### Finding a suitable density among crystals of two elements

We have 10 crystals of two elements and want one with a density of 5.1 g/cm³, within 0.1 g/cm³. The density is calculated for one candidate at a time, with rVV10 using the unnamed plane-wave code.

For each candidate we already know the mean atomic mass, as the following table shows.

```
candidate	structure	mean atomic mass (u)
C5Cl4	P2_1/c	22.4
CO	P2_13	14.0
AlN	wurtzite	20.5
MoO3	Cmcm	36.0
C5F4	P2_1/c	15.1
NiBr2	R-3m	72.8
SiSe2	P6_3/mmc	62.0
ZrTe2	CdI2 type	115.5
SeO2	P2_12_12_1	37.0
ScC	rock salt	28.5
```

The choice is guided by earlier results for crystals of two elements. In these, a higher mean atomic mass mostly comes with a higher density.

Our first choice is SiSe2, and its density turns out to be 4.8 g/cm³. Below the target: a higher mean atomic mass is needed, and NiBr2, at 72.8 u, gives 5.1 g/cm³. Since the result lies within the tolerance of the target, this is the crystal we were searching for.